We look for the pressure at which AlB3N4 (P-6m2) has a density of 2.247 g/cm³. A result within 0.005 g/cm³ of this counts as a match. All runs use PBE+D3(BJ) in GPAW. The settings available to us are limited to 0, 0.5, 1 and 1.5 GPa, so the search has to stay within these values.

Our first calculation is at 1 GPa, and the result is 2.322 g/cm³.

At this point the result is too high. Here a basic fact helps us: pressure raises the density. Following it, we choose 0.5 GPa for the next run and obtain 2.287 g/cm³.

A straight line through the last two runs reaches the target at about −0.07 GPa. The nearest setting available is 0 GPa, and it gives 2.248 g/cm³.

That result lies within the tolerance, and we can stop here. The search took three runs.